This section searches 13 crystals of space group P1 for a mean nearest-neighbour distance of 2.2979 Å, with a tolerance of 0.0300 Å. We compute the mean nearest-neighbour distance of one candidate after another with GFN1-xTB in tblite 0.8.0.

For every candidate the mean atomic mass is already known. The table gives it.

```
candidate,mean atomic mass (u)
ZrSi4GeN8,27.7
AlGa6InAs4P4,61.5
Si8GeSnC10,26.8
Al6GaInAs8,59.1
Al2Ga3InP6,47.0
Al3Ga2InAs4P2,58.1
AlGa2As2P,57.9
GaB5AsN5,22.4
Si5GeSn2,56.3
Si16Ge3C,34.0
Zr4Se5S3,71.3
In5AsP3N,75.6
Si9Ge3N16,24.8
```

Within crystals of space group P1, a crystal with a higher mean atomic mass mostly also has a larger mean nearest-neighbour distance, according to earlier results. The choice of the next candidate rests on this.

A first calculation, for Si8GeSnC10, returns 1.9272 Å.

We are below the target and move to Al2Ga3InP6, whose mean atomic mass of 47.0 u is higher. This gives 2.4053 Å.

Too high a value calls for a lower mean atomic mass. With 34.0 u, Si16Ge3C fits, and its calculation yields 2.3111 Å.

The result meets the target of 2.2979 Å, so this crystal is the one sought.